## A target volume per atom among crystals of space group Cmmm

This search goes through 12 crystals of space group Cmmm one at a time, calculating the volume per atom with r2SCAN+D3(BJ) in the unnamed plane-wave code, until one reaches 15.003 Å³ within 0.400 Å³. The table lists the known mean atomic mass of every candidate.

| candidate | mean atomic mass (u) |
|---|---|
| TiV | 49 |
| BaCaZr2O6 | 46 |
| ScAuF4 | 53 |
| SiSn3O8 | 43 |
| NbW | 138 |
| TaNb | 137 |
| Sr2Cu3O5 | 45 |
| GeSn3O8 | 46 |
| ZrSiO4 | 31 |
| Ga2CdAs2 | 80 |
| Nb2CuRu | 88 |
| Ga2CdSb2 | 99 |

For crystals of space group Cmmm, earlier results show that a higher mean atomic mass mostly goes with a larger volume per atom. The choice of candidate follows this.

First up is Sr2Cu3O5: its volume per atom comes out at 12.945 Å³.

The result is below the target, so we moved to ScAuF4, whose mean atomic mass is higher at 53 u. It gives 16.142 Å³.

A linear estimate from the last two points suggests a mean atomic mass near 50 u. The closest remaining candidate is TiV, at 49 u, giving 14.705 Å³.

That identifies the crystal sought, and no further candidates are needed.